The task is to pick out, among 12 crystals that contain magnesium, one with a band gap of 4.369 eV, within 0.100 eV. Each candidate is calculated in turn with PBE in VASP.

The table below gathers the formation energy of each candidate, taken from earlier calculations.

| candidate | structure | formation energy (eV/atom) |
|---|---|---|
| Mg2Zn2TeS3 | Pmm2 | −0.950 |
| MgZr2O5 | Cmcm | −3.259 |
| MgSnTeSe | P3m1 | −0.588 |
| MgZnCd8Se10 | Pm | −0.683 |
| MgPb | Pmma | −0.035 |
| Mg2AsCl | R3m | −0.824 |
| Mg5TeSe4 | I-4m2 | −1.168 |
| Mg4ZnHg3Te6Se2 | Cm | −0.592 |
| MgCN2 | R-3m | −0.662 |
| MgAlAg2 | Heusler | −0.186 |
| MgZn4Se5 | R3m | −0.809 |
| Mg14SiGeN12 | I222 | −0.711 |

Past results for crystals that contain magnesium suggest that a higher formation energy mostly comes with a smaller band gap. The search leans on that tendency when picking candidates.

The first candidate is MgCN2, and its band gap comes out at 3.748 eV. Since the value is below the target, the search moves to a crystal with a lower formation energy, namely Mg5TeSe4 (−1.168 eV/atom), which gives 1.851 eV. The result for Mg5TeSe4 does not follow the rule of thumb and ends up further from the target. Clearly the formation energy is not everything, and the search proceeds. Since the value is below the target, the search moves to a crystal with a lower formation energy, namely MgZr2O5 (−3.259 eV/atom), which gives 4.314 eV. That is within the tolerance, so this crystal is the one the search was looking for, found after three runs.